**Finding the shear strain between [001] and [110] that gives NaNbO3 (P4mm) a chosen band gap**

Calculations with GLLB-SC in GPAW 26.7.0 seek the shear strain between [001] and [110] at which the band gap of NaNbO3 (P4mm) equals 4.292 eV, within 0.020 eV. The crystal structures had been relaxed with HSE06 before these calculations. Runs can be made at 0, +1.8, +3.6 and +5.4 % only.

The search starts at 0 %. This gives 3.969 eV. A result that is too low at an extreme setting leaves settings on one side only. The search therefore continued with +3.6 %. This run gave 4.221 eV. The last two runs define a straight line. It meets the target at about +4.6 %. The next run is at +5.4 %, the nearest setting. The result is 4.293 eV. This is close enough to the target. The search took three runs in all.